We want to find, among 10 films with (11-20) faces, a crystal whose ionisation energy is 5.277 eV, allowing 0.080 eV. The ionisation energy is calculated for one candidate after another with PBE in VASP. Earlier calculations give the band gap of each candidate, as listed below.

```
candidate         crystal structure             film  band gap (eV)
GaAs(11-20)                wurtzite            6.1 Å          0.903
ZnGeO3(11-20)                   R3c            7.6 Å          1.506
Si3Ge2Sn(11-20)                P3m1  8.1 Å, H-capped          1.169
Al2InP2N(11-20)                P3m1            3.7 Å          2.101
ZnSe(11-20)                wurtzite            4.0 Å          2.698
ZnCdSeS(11-20)                 P3m1            6.2 Å          2.033
ZnHg2SeS2(11-20)               P3m1            8.3 Å          1.004
MgSnO3(11-20)                   R-3            5.3 Å          1.989
SiPbC2(11-20)                   R3m            3.4 Å          0.633
Al3GaPN3(11-20)                P3m1            4.9 Å          1.382
```

For films with (11-20) faces, earlier results suggest that where the band gap is larger, the ionisation energy is mostly higher as well. That points us toward the next candidate. First we calculate Al2InP2N(11-20) and obtain 5.738 eV. Since the value is too high, we pick a candidate with a smaller band gap. That is ZnGeO3(11-20), at 1.506 eV, which yields 7.170 eV. ZnGeO3(11-20) did not behave as the rule of thumb predicts, since its result moved away from the target. So the band gap is not everything, and we continue. Since the value is too high, we pick a candidate with a smaller band gap. That is SiPbC2(11-20), at 0.633 eV, which yields 4.848 eV. From a linear estimate based on the last two results, the target lies at a band gap of about 0.794 eV. The nearest remaining candidate, GaAs(11-20) with 0.903 eV, gives 5.307 eV. This crystal satisfies the requirement, and we can stop after four runs.